Among 9 crystals that contain iodine, we search for one with a band gap of 4.84 eV within 0.10 eV, calculating each candidate separately with MS2 in GPAW 26.7.0. From earlier calculations we already have the formation energy for every candidate:

```
candidate                  formation energy (eV/atom)
Na4H3I (Pm-3m)                                 -0.357
TlPbI3 (cubic perovskite)                      -0.554
Na4HI3 (Pm-3m)                                 -1.048
Cs4I3Br (Im-3m)                                -1.790
Na3LiI4 (P-43m)                                -1.387
Cs4IBr3 (Im-3m)                                -1.888
CuAgI2 (P-4m2)                                 -0.171
AgI (rock salt)                                -0.195
CaMgAsI (Pmm2)                                 -0.952
```

Since earlier results for crystals that contain iodine show that a higher formation energy mostly comes with a smaller band gap, the formation energy serves as a guide.

The first candidate is AgI, whose band gap comes out as 0.79 eV.

To bring the value up, the next candidate has a lower formation energy: Cs4IBr3 (-1.888 eV/atom). It returns 4.90 eV.

Since this crystal meets the target, the search is complete after two runs.